### Films that contain selenium screened for a target surface energy

We search 16 films that contain selenium for one whose surface energy equals 0.663 J/m² within 0.009 J/m². Each candidate requires a calculation with PET-MAD-S 1.6+D3(BJ), carried out in UPET 0.3.1.

The following table gives the mean nearest-neighbour distance of the candidates, as obtained in earlier calculations.

```
candidate         crystal structure    film  mean nearest-neighbour distance (Å)
CdHg4TeSe4(010)                Imm2   9.0 Å                                2.620
Cd4HgTe4Se(100)                Imm2   9.1 Å                                2.717
Cd3TeSeS(11-20)                P3m1   8.8 Å                                2.576
BeSe(11-20)                wurtzite  14.6 Å                                2.193
GaCuSe2(110)                  I-42d   7.9 Å                                2.356
GaAgSe2(110)                  I-42d   6.4 Å                                2.409
Zn2TeSe(11-20)                 P3m1   6.2 Å                                2.445
AlGaSe3(010)                     Cm   7.6 Å                                2.367
Zn5Te3Se2(11-20)                R3m   4.2 Å                                2.472
InAgSe2(110)                  I-42d  13.1 Å                                2.575
ZnIn2Se4(101)                 I-42m   5.1 Å                                2.509
Cd5Se2S3(010)                    Cm   6.3 Å                                2.507
Cd2SeS(100)                  Pmn2_1   8.6 Å                                2.513
Zn3TeSeS(010)                    Cm   4.1 Å                                2.331
InCuSe2(110)                  I-42d   8.3 Å                                2.411
Cd4SeS3(010)                     Cm   4.2 Å                                2.475
```

Since earlier results for films that contain selenium show that a larger mean nearest-neighbour distance mostly comes with a lower surface energy, the candidates are chosen with this in mind.

1. We begin with InCuSe2(110), which gives 0.561 J/m².
2. Since the value lies below the target, Zn3TeSeS(010) follows, with its smaller mean nearest-neighbour distance of 2.331 Å. It yields 0.458 J/m².
3. The result for Zn3TeSeS(010) moved away from the target, against the rule of thumb, so the mean nearest-neighbour distance is not all that counts. The search continues. Since the value lies below the target, BeSe(11-20) follows, with its smaller mean nearest-neighbour distance of 2.193 Å. It yields 0.664 J/m².

The result falls within the tolerance, and the search among the crystals stops here after three runs.